The density of ZnCdSn2O6 (Cm) depends on the strain along [001] under uniaxial stress. We look for the setting that gives 6.008 g/cm³, within 0.007 g/cm³. Each run uses PBE in VASP. The runs exist for -2.25, -1.5, -0.75 and 0 %, and for no other settings.

The first run, at −1.5 %, gives 6.062 g/cm³. Physics points the way here: stretching a crystal usually lowers its density. With the value too high, we pick −0.75 %. The result is 6.027 g/cm³. The last two runs give a linear estimate of about −0.34 %. We choose 0 %, the closest setting, and find 5.993 g/cm³. We find no suitable setting. The target of 6.008 g/cm³ falls between the results for the neighbouring settings −0.75 % and 0 %. Both lie outside the tolerance. Of the two, 0 % comes closest with 5.993 g/cm³. Interpolating in a straight line, we estimate the target at about −0.33 %.

For reference, the table collects all runs in order.

| strain (%) | density (g/cm³) |
|---|---|
| −1.5 | 6.062 |
| −0.75 | 6.027 |
| 0 | 5.993 |